Which strain along [100] under uniaxial stress gives Li2ClF (P4/mmm) the wanted maximum zone-centre phonon frequency without LO shift

For Li2ClF (P4/mmm), the strain along [100] under uniaxial stress is sought that brings the maximum zone-centre phonon frequency without LO shift to 498.8 cm⁻¹, within 2.0 cm⁻¹, using PBE calculations in VASP 6.6.1. Only the settings -1.5, 0, +1.5 and +3 % can be computed.

Run one, at +1.5 %: 487.4 cm⁻¹. Below the target, and with one run the way to go is unclear. The run at 0 % gives 476.4 cm⁻¹. Drawing a straight line through the last two points puts the target near +3.1 %. At +3 %, the nearest available setting, the value is 498.8 cm⁻¹. The result lies close enough to 498.8 cm⁻¹, within the tolerance, and the search is complete.

All runs described above are listed below in the order they were made.

| strain (%) | max. phonon at Γ, no LO shift (cm⁻¹) |
|---|---|
| 1.5 | 487.4 |
| 0 | 476.4 |
| 3 | 498.8 |